# Among films with (100) faces, a crystal with the wanted surface energy

We are looking among 10 films with (100) faces for one with a surface energy of 1.860 J/m², to within 0.050 J/m². Each candidate is calculated separately with PBEsol in VASP 6.6.1. From earlier calculations we already know the mean nearest-neighbour distance of every candidate. Here they are:

```json
[
  {"candidate": "NiPdSi2(100)", "crystal structure": "Pmn2_1", "film": "6.8 Å", "mean nearest-neighbour distance (Å)": 2.2840},
  {"candidate": "YSc2InN4(100)", "crystal structure": "I4/mmm", "film": "11.6 Å", "mean nearest-neighbour distance (Å)": 2.2450},
  {"candidate": "RuO2(100)", "crystal structure": "rutile", "film": "11.2 Å", "mean nearest-neighbour distance (Å)": 1.9177},
  {"candidate": "Al2InAsP2(100)", "crystal structure": "Imm2", "film": "4.0 Å", "mean nearest-neighbour distance (Å)": 2.3565},
  {"candidate": "TaAs2(100)", "crystal structure": "C2/m", "film": "12.2 Å", "mean nearest-neighbour distance (Å)": 2.6050},
  {"candidate": "Sn4PbTe4Se(100)", "crystal structure": "I4/mmm", "film": "8.8 Å", "mean nearest-neighbour distance (Å)": 2.9396},
  {"candidate": "WO2(100)", "crystal structure": "rutile", "film": "9.9 Å", "mean nearest-neighbour distance (Å)": 1.9368},
  {"candidate": "YNi2B2C(100)", "crystal structure": "I4/mmm", "film": "7.0 Å", "mean nearest-neighbour distance (Å)": 1.8223},
  {"candidate": "Cu2AgSn(100)", "crystal structure": "Pmmn", "film": "6.6 Å", "mean nearest-neighbour distance (Å)": 2.6679},
  {"candidate": "Al3In2As5(100)", "crystal structure": "Imm2", "film": "8.3 Å", "mean nearest-neighbour distance (Å)": 2.4803}
]
```

To pick candidates we lean on earlier results for films with (100) faces: those with a larger mean nearest-neighbour distance mostly have a lower surface energy.

We start with YSc2InN4(100), which gives 1.040 J/m².

The result is below the target. We move to a smaller mean nearest-neighbour distance and pick YNi2B2C(100) (1.8223 Å), which gives 2.440 J/m².

A linear estimate from the last two results points to a mean nearest-neighbour distance of about 1.9974 Å. The closest remaining candidate is WO2(100), at 1.9368 Å. It gives 1.865 J/m².

That meets the target of 1.860 J/m² within the tolerance, and the search stops here.